At what share of Se replaced by S does the lattice parameter a of BaSe2 (C2/c) reach 9.2977 Å, to within 0.0300 Å? We answer this with calculations using WC in SIESTA 5.4.2. The runs are restricted to 0, 25, 62.5, 87.5 and 100 %, and no other settings can be used.

A first run at 87.5 % yields 9.1770 Å. That value is too low, but a single run does not show in which direction to move. A second run at 100 % gives 9.0988 Å.

From a straight line through the two most recent points, the target lies near 68 %. At 62.5 %, the nearest available setting, the result is 9.2988 Å. That is within the tolerance, so the search finishes after three runs.